## GaBP2 (P3m1): the biaxial strain in the (0001) plane required for a given volume per atom

The question was at which biaxial strain in the (0001) plane the volume per atom of GaBP2 (P3m1) reaches 16.53 Å³, within 0.04 Å³. It was answered by calculations with PW91 in GPAW. Only -1, 0, +1 and +2 % are available as settings for these runs.

First, a run at 0 % was made, giving 16.28 Å³. Because the result so far was too low and stretching a crystal usually gives it more volume, +1 % was chosen next. It gave 16.56 Å³.

The tolerance is met by this value, so the search was concluded. By interpolation between the runs, exactly 16.53 Å³ would be reached at about +0.89 %.